At which pressure does the minimum direct gap of SiGe (zinc blende) come to 1.56 eV, within 0.01 eV? We answer this with calculations using optB86b-vdW in VASP 6.6.1. The setup permits runs at 0, 0.5, 1, 1.5 and 2 GPa. No intermediate or further settings enter the calculation.

The first run, at 0 GPa, gives 1.49 eV.

The first run uses the outermost setting and returns a value that is too low, so every remaining candidate lies on one side of it. The next run uses 0.5 GPa and gives 1.56 eV.

This is close enough to the target of 1.56 eV, and the protocol ends after two runs.